# Finding the pressure that gives Ni2Pt3Si3Ge2 (Cmmm) the wanted mean nearest-neighbour distance

The task is to find the pressure that brings the mean nearest-neighbour distance of Ni2Pt3Si3Ge2 (Cmmm) to 2.3745 Å, within 0.0020 Å, using LDA in SIESTA 5.4.2. Here the choice is fixed in advance: a run is possible at 0, 4, 8 and 16 GPa and at no other setting.

First we try 4 GPa, which gives 2.4011 Å. With the value too high, and given that pressure usually brings the atoms closer together, the next setting to try is 16 GPa. It gives 2.3757 Å. That is within the tolerance, so we stop.